Solution: choosing one of the films that contain sodium by its ionisation energy

The task is to pick from 12 films that contain sodium one whose ionisation energy is 4.40 eV, to within 0.20 eV. I run LDA calculations in Quantum ESPRESSO for one candidate after another.

From earlier calculations, the candidates have the following band gaps.

```
candidate        crystal structure                     film  band gap (eV)
NaYF4(11-20)                     –    8 Å, Y at the surface           6.11
NaNbO3(11-20)                  R3c                   10.8 Å           2.60
NaLiNb2O6(0001)                  –   9 Å, Na at the surface           4.03
Na2YScF8(11-20)                  –   8 Å, Sc at the surface           6.44
KNa2TlH4(110)                    –  10 Å, Tl at the surface           1.39
KNaH2(110)                       –   10 Å, K at the surface           2.53
Na2Te(111)            antifluorite                   16.4 Å           2.10
NaF(001)                 rock salt                   11.3 Å           6.00
Na2SO4(010)                   Fddd                    7.1 Å           4.44
Na2YSbF8(11-20)                  –   8 Å, Sb at the surface           4.72
Na2YTlF8(11-20)                  –   8 Å, Tl at the surface           3.45
NaYAsBr(11-20)                 R3m                   16.5 Å           1.46
```

Earlier results for films that contain sodium show that those with a larger band gap mostly have a higher ionisation energy. I use this to choose the next candidate. I start with Na2YSbF8(11-20), whose ionisation energy comes out as 6.80 eV. Too high. I move to a smaller band gap and choose Na2Te(111) (2.10 eV), which gives 4.31 eV. This crystal is the answer, and I need no further candidates.